We want to find the biaxial strain in the (001) plane at which Ga2In6Te3Se5 (Pm) has a mean nearest-neighbour distance of 2.620 Å, allowing a tolerance of 0.002 Å. The calculations use r2SCAN+D3(BJ) in GPAW. The available settings for this search are -2, -1, 0, +1 and +2 %, so the answer has to be taken from these alone.

At 0 %, the starting point, the result is 2.628 Å. With the value too high, the choice of the next setting follows from the fact that stretching a crystal usually moves its atoms apart. Accordingly, -1 % is tried next, and it yields 2.619 Å. This lies within the tolerance, which completes the search.